Searching among crystals that contain phosphorus for a target transverse speed of sound

Among 8 crystals that contain phosphorus, we look for one with a transverse speed of sound of 2.239 km/s, within 0.050 km/s. Each candidate is calculated in turn, using PBEsol in the unnamed code. From earlier calculations, the candidates have these values of volume per atom:

| candidate | structure | volume per atom (Å³) |
|---|---|---|
| TaVMoP3 | P-6 | 14.169 |
| Al2In4SbAs4P | P1 | 26.727 |
| Al3Ga2AsP4 | R3m | 20.794 |
| Ga4SbAsP2 | Cm | 22.638 |
| Al3In5As4P4 | Cm | 24.645 |
| Al4SbAsP2 | Cm | 22.983 |
| In4SbAsP2 | Cm | 28.196 |
| Al4SbAs2P | Cm | 23.657 |

In earlier results for crystals that contain phosphorus, candidates with a larger volume per atom have mostly had a lower transverse speed of sound, which points the search in a useful direction.

We calculate TaVMoP3 first and obtain 4.056 km/s.

The result lies above the target. We therefore move to Al2In4SbAs4P, with a larger volume per atom of 26.727 Å³, and obtain 2.423 km/s.

From a straight line through the last two results, the target should lie at a volume per atom of about 28.142 Å³. Among the remaining crystals, In4SbAsP2 is closest with 28.196 Å³. Its result is 2.235 km/s.

This is the crystal we were looking for, and the search ends here.